We seek the pressure at which Zr2HfO6 (P-3m1) has a lattice parameter c of 8.8579 Å, within 0.0050 Å. The calculations use SevenNet-l3i5 in SevenNet 0.13.0. The available settings are 0, 2, 4 and 8 GPa. No others can be used.

At 0 GPa, the first run yields 8.8799 Å. The value so far is too high. We know that pressure usually shortens the lattice parameters. The next setting is therefore 4 GPa. It gives 8.8318 Å. The linear estimate from the last two runs is about 1.8 GPa. We run the nearest setting, 2 GPa. The result is 8.8555 Å. The result is close enough to 8.8579 Å. No further run is needed.